Using PBE in Quantum ESPRESSO, I search for the strain along [001] under uniaxial stress at which the band gap of Mg2SiGeN4 (Pc) equals 3.202 eV, within 0.008 eV. The settings at which I am able to carry out runs are -1.5, -0.75, 0, +0.75 and +1.5 %.

My first run is at -1.5 %. The result is 3.317 eV. Since I began at an extreme setting and the value was too high, every remaining candidate lies on one side of it. I therefore move to 0 % and obtain 3.247 eV. The linear estimate from the last two runs puts the target at about +0.96 %. The nearest setting I can use is +0.75 %, and there I get 3.207 eV. The result is close enough to the target, so I end the search after three runs.